This section determines, by PBEsol calculations in the unnamed plane-wave code, the share of Ge replaced by C that brings the volume per atom of Si5Ge3Sn2 (Imm2) to 18.4 Å³ within 0.4 Å³. Calculations are available only at the following settings: 0, 33.3, 66.7 and 100 %.

At 100 % the calculation yields 16.3 Å³.
An extreme setting was used first and gave a value below the target. The search is thus confined to the settings on the opposite side, of which 33.3 % is taken next. It yields 20.8 Å³.
The linear estimate based on the last two runs is 69 %. At 66.7 %, the nearest setting available, the result is 18.2 Å³.
At 66.7 %, with 18.2 Å³, the target of 18.4 Å³ is met after three runs.

Every run from the preceding description appears in the table below, in sequence.

| share replaced (%) | volume per atom (Å³) |
|---|---|
| 100 | 16.3 |
| 33.3 | 20.8 |
| 66.7 | 18.2 |